This entry searches 10 crystals of three elements for one with a minimum direct gap of 1.913 eV, within 0.100 eV. Candidates are calculated one by one with r2SCAN in VASP 6.6.1. Candidates and their known mean atomic mass:

| candidate | structure | mean atomic mass (u) |
|---|---|---|
| NaYbS2 | R-3m | 65.04 |
| YIn5N6 | P31m | 62.25 |
| MgCd3S4 | Amm2 | 61.22 |
| TaNbO5 | Immm | 50.55 |
| ZrSiO4 | P2_1 | 30.55 |
| La4Y2O9 | C2/m | 58.50 |
| HfSi5N8 | Pm | 30.78 |
| BPSe4 | I-4 | 59.61 |
| ZrHfSe4 | Pmmn | 97.60 |
| SrCaTe2 | P4/mmm | 95.72 |

For crystals of three elements, earlier results indicate that the minimum direct gap is mostly smaller where the mean atomic mass is higher. The search uses this to decide which candidate to try. The search starts with TaNbO5. The result is 2.493 eV. The result is above the target. YIn5N6 has a higher mean atomic mass (62.25 u) and is tried next. It gives 0.816 eV. Linear estimate: a mean atomic mass of about 54.60 u. Nearest remaining candidate: La4Y2O9, with 58.50 u. Result: 4.365 eV. Too high, so the search moves to a higher mean atomic mass. MgCd3S4 has 61.22 u and gives 1.984 eV. This is the one that was looked for, with the target of 1.913 eV met.